Crystals of space group I-4 that contain oxygen: screening by density

Which of 13 crystals of space group I-4 that contain oxygen has a density of 3.547 g/cm³, within 0.200 g/cm³? The density is calculated with SevenNet-l3i5 in SevenNet, one candidate at a time.

Candidates listed with their known mean atomic mass:

```
candidate   mean atomic mass (u)
SrHfTiPbO6                    62
LuYV2O8                       41
LiScZrHfO6                    42
LiLaZrHfO6                    51
ZrHfTiNbO8                    45
Sc2CdO4                       38
TiGeO4                        31
Mg4ScNbO8                     26
LiYZrHfO6                     46
SiGeO4                        27
LaYScAlO6                     40
Mg4NbAlO8                     25
TaMoSb2O8                     54
```

The candidates are crystals of space group I-4 that contain oxygen. Earlier results for crystals of space group I-4 that contain oxygen indicate that a higher mean atomic mass mostly comes with a higher density, and this guides which candidate is tried.

1. The search begins with LuYV2O8, whose density comes out at 5.732 g/cm³.
2. Too high: the search moves to a lower mean atomic mass, choosing SiGeO4 (27 u). The result is 2.841 g/cm³.
3. Drawing a straight line through the last two results gives a mean atomic mass near 30 u. TiGeO4, with 31 u, is the closest left and gives 2.346 g/cm³.
4. The result for TiGeO4 moved away from the target, against the rule of thumb, so the mean atomic mass is not all that counts. The search continues. The next candidate, Sc2CdO4, has a higher mean atomic mass of 38 u and gives 3.602 g/cm³.

The value lies within the tolerance, so this crystal is the answer to the search.